## Search among crystals that contain gallium for a target minimum direct gap

Among 12 crystals that contain gallium, one with a minimum direct gap of 4.68 eV, within 0.20 eV, is sought. The minimum direct gap is calculated for one candidate after another with r2SCAN in VASP 6.6.1. The table below lists the mean nearest-neighbour distance of the candidates as known from earlier calculations.

```
candidate      structure  mean nearest-neighbour distance (Å)
YScGa2N4            P4mm                                2.030
Al3GaO6               Cm                                1.814
Sc3Al2GaN6          Pmm2                                2.101
MgScGaO4             R3m                                1.972
Ga3AlN4             P3m1                                1.925
AlGaIn4Sb2As4       P3m1                                2.583
Ga2InN3             P3m1                                1.972
Ga6AsP5             C222                                2.367
Ga6As5P               Cm                                2.422
MgAlGaO4             R3m                                1.924
AlGa3As3P           Pmm2                                2.424
YGaO3               Pnma                                2.035
```

Among crystals that contain gallium, a smaller minimum direct gap is mostly seen where the mean nearest-neighbour distance is larger, according to earlier results. This guides the selection. The search starts with AlGaIn4Sb2As4, giving 0.16 eV. Too low a value is obtained, so the search moves to a smaller mean nearest-neighbour distance. For Ga3AlN4, with 1.925 Å, the result is 2.77 eV. The result falls short of the target, and a candidate with a smaller mean nearest-neighbour distance is therefore chosen, namely Al3GaO6 (1.814 Å). It yields 4.71 eV. The target is met by this crystal, so no further candidates are examined.